Our question concerns VPt (Pmma): what strain along [010] under uniaxial stress brings its uniaxial stress to -9.6 GPa, give or take 0.8 GPa? To find out, we run PBEsol calculations in CP2K 2026.2. The calculations in this exercise can only be run at the following settings: -1.6, -0.8, +0.8 and +1.6 %.

The first calculation, at -0.8 %, yields -4.4 GPa.
Since the value is too high and more stretching needs more tensile stress, there is no need to test settings on the other side. The next run, at -1.6 %, produces -9.1 GPa.
This lies within the tolerance of the target, so the search ends here.